Sc5AlN6 (P2/m): adjusting share of Sc replaced by In to reach a set volume per atom

At what share of Sc replaced by In does Sc5AlN6 (P2/m) have a volume per atom of 11.51 Å³, within 0.06 Å³? PET-OMat-S+D3(BJ) runs in UPET 0.3.1 are used to find out. The available settings are 0, 40, 60, 80 and 100 %, and nothing in between can be run.

Starting at 0 % yields 10.77 Å³.

Already at an end of the range, the first run gave a value that is too low. That leaves settings on one side only. Next is 60 %, which gives 11.54 Å³.

Here the search ends, since the result is within the tolerance.

Interpolation between the runs puts exactly 11.51 Å³ at roughly 57.7 %.